### Tuning the uniaxial stress of Al2O3 (C2/m) through the strain along [001] under uniaxial stress

The aim of this part of the work was to locate the strain along [001] under uniaxial stress for which the uniaxial stress of Al2O3 (C2/m) equals −3.78 GPa within a tolerance of 0.70 GPa. The calculations were carried out with PBEsol in VASP. Since runs are possible only at -2.4, -1.2, +1.2 and +2.4 %, the answer is restricted to these values.

An initial calculation at −2.4 % yields −7.07 GPa. It is known that more stretching needs more tensile stress. As the current result was too low, this pointed to +1.2 % as the next setting, and the run there gave 3.24 GPa.

A straight line through the last two results reaches the target at about −1.3 %. The nearest available setting is −1.2 %, which gives −3.48 GPa. This is close enough to the target of −3.78 GPa to fall within the tolerance, which ended the search.